### HfSeS (single layer): maximum zone-centre phonon frequency without LO shift against biaxial strain in its plane

Problem: find the biaxial strain in its plane for which the maximum zone-centre phonon frequency without LO shift of HfSeS (single layer) equals 309.29 cm⁻¹ within a tolerance of 0.70 cm⁻¹. Calculations use PBEsol in VASP. Consider only -1, -0.5, 0, +0.5 and +1 %, since runs at any other setting are not possible here.

A first calculation at +0.5 % gives 306.49 cm⁻¹. The value is below the target, and a single point gives no direction. We therefore try 0 %, which gives 309.78 cm⁻¹. The result is within the tolerance of the target value, so no further run is needed. The search took two runs.